# Thickness of a film with (010) faces as a control on the density of states near the Fermi level of CoNiB2 (Amm2)

At which thickness of a film with (010) faces does the density of states near the Fermi level of CoNiB2 (Amm2) reach 0.696 states/eV per atom, within 0.002 states/eV per atom? I answer this question with calculations using PBE in GPAW. Calculations are available only at the following settings: 4.4, 5.8, 7.3 and 8.8 Å.

At 7.3 Å, the starting point, the result is 0.606 states/eV per atom. As the value is too low and its dependence on the setting is not yet known, I made a second run at 4.4 Å. It gives 0.696 states/eV per atom. This lies within the tolerance of the target, so I end the search here, after two runs.